## On the strain along [001] under uniaxial stress required for a given volume per atom of SiGeSn2O8 (Cmmm)

This section seeks the strain along [001] under uniaxial stress that brings the volume per atom of SiGeSn2O8 (Cmmm) to 10.446 Å³ within 0.010 Å³, using a series of rigid-ion Morse calculations in LAMMPS 22 Jul 2025. The set of settings at which calculations were possible is limited to -2.4, -1.2, 0, +1.2 and +2.4 %.

At −2.4 %, the initial run yields 10.245 Å³.

The search has so far produced a value that is too low. As stretching a crystal usually gives it more volume, the next run is made at 0 %, which returns 10.356 Å³.

On a linear estimate from the last two points, the target should be reached at roughly +1.9 %. At +2.4 %, the nearest setting available, the calculation gives 10.468 Å³.

The target therefore lies between the results at 0 % and +2.4 %, and the next calculation is placed at +1.2 %, between the two. It gives 10.412 Å³.

No available setting meets the target. The target of 10.446 Å³ lies between the results for the neighbouring settings +1.2 % and +2.4 %, yet neither result falls within the tolerance. The closer of the two is +2.4 %, with 10.468 Å³. Linear interpolation between them reaches the target at approximately +1.9 %.